# Searching lead-doped crystals that contain silicon for a target change in volume per atom

There are 9 lead-doped crystals that contain silicon to choose from. We want a change in volume per atom of 6.177 %, with a tolerance of 0.200 %. GPAW 26.7.0 computes one candidate at a time with PBEsol.

The table gives the distance to the site's neighbours for each candidate. These values come from earlier calculations.

```
candidate	crystal structure	defect	mean distance to neighbours (Å)
SiSn	P3m1	Pb-doped, cell of 24 atoms	2.810
SrSi2	P4_132	Pb-doped, cell of 24 atoms	2.679
WMoSi4	I4_1/amd	Pb-doped, cell of 24 atoms	2.812
HfTi2TaSi8	Pm	Pb-doped, cell of 24 atoms	2.882
Si	I4_1/amd	Pb-doped, cell of 32 atoms	2.853
SiGe	P6_3mc	Pb-doped, cell of 32 atoms	2.585
HfSiO4	I4_1/amd	Pb-doped, cell of 36 atoms	2.250
Si2GeSn	P3m1	Pb-doped, cell of 36 atoms	2.616
SiSnC2	P3m1	Pb-doped, cell of 48 atoms	2.186
```

Among lead-doped crystals that contain silicon, a larger distance to the site's neighbours mostly goes with a larger change in volume per atom. Earlier results show this. We use it to pick the next candidate. The search begins with Pb-doped SiSn. It gives 0.501 %. Too low. The next candidate needs a larger distance to the site's neighbours. We take Pb-doped HfTi2TaSi8, at 2.882 Å. The result is 6.246 %. This crystal fits. The search is complete after two runs.